A target density of 6.76 g/cm³ for GeSn3O8 (Immm), within 0.01 g/cm³, is approached by varying the biaxial strain in the (100) plane, with each run computed using rigid-ion Morse in LAMMPS. Calculations were restricted to 0, +0.5, +1 and +1.5 %.

A value of 6.72 g/cm³ results from the initial calculation at +1 %. The value obtained so far was too low. Since stretching a crystal usually lowers its density, the search was moved to 0 %, where 6.81 g/cm³ was obtained. A linear estimate from the last two runs places the target near +0.56 %, so the closest available setting, +0.5 %, is used next and yields 6.76 g/cm³. The tolerance is therefore satisfied, and the search was completed after three runs.

A complete list of the runs, in order of execution, is provided in the following table.

```
strain (%)  density (g/cm³)
1                      6.72
0                      6.81
0.5                    6.76
```